Task: find which of 10 bismuth-doped crystals has a change in volume per atom of 2.5 %, within 0.2 %. Change in volume per atom is calculated one candidate at a time with CHGNet 0.3.0 in the chgnet package.

The candidates and their distances to the site's neighbours, from earlier calculations:

| candidate | crystal structure | defect | mean distance to neighbours (Å) |
|---|---|---|---|
| SnSiO4 | P2_1 | Bi-doped, cell of 24 atoms | 2.2544 |
| VO2 | P4_2/mnm | Bi-doped, cell of 24 atoms | 2.2455 |
| MnZn5Se6 | Pmm2 | Bi-doped, cell of 24 atoms | 2.7755 |
| Si3N4 | P6_3/m | Bi-doped, cell of 28 atoms | 2.1222 |
| AgInTe2 | I-42d | Bi-doped, cell of 32 atoms | 2.8341 |
| Pt2Ge | P31m | Bi-doped, cell of 54 atoms | 2.9922 |
| Mg2ZnCd2HgTe6 | C2 | Bi-doped, cell of 36 atoms | 2.9953 |
| Si4GeSnC2 | Pm | Bi-doped, cell of 32 atoms | 2.3666 |
| Cd4Se3S | R3m | Bi-doped, cell of 32 atoms | 2.7631 |
| K2Te | Immm | Bi-doped, +1% biaxial strain in the (110) plane, cell of 24 atoms | 3.7326 |

Earlier results for bismuth-doped crystals mostly pair a larger distance to the site's neighbours with a smaller change in volume per atom. The next candidate is chosen on that basis.

Starting with Bi-doped Cd4Se3S, the calculated change in volume per atom is 1.3 %.

Bi-doped Si4GeSnC2 follows, chosen for its smaller distance to the site's neighbours of 2.3666 Å. Result: 2.5 %.

The result lies within the tolerance, so the search stops at this crystal.